At what pressure does the volume per atom of WN (WC type) come to 9.82 Å³ within 0.02 Å³? I determined this with PBEsol calculations in CP2K 2026.2. The available runs cover 0, 4, 8 and 16 GPa and nothing in between.

I start at 0 GPa and get 10.02 Å³. At this point the value was too high, and it is known that pressure lowers the volume per atom. Following that, I tried 8 GPa, which gave 9.83 Å³. That is within the tolerance, so I ended the search here after two runs.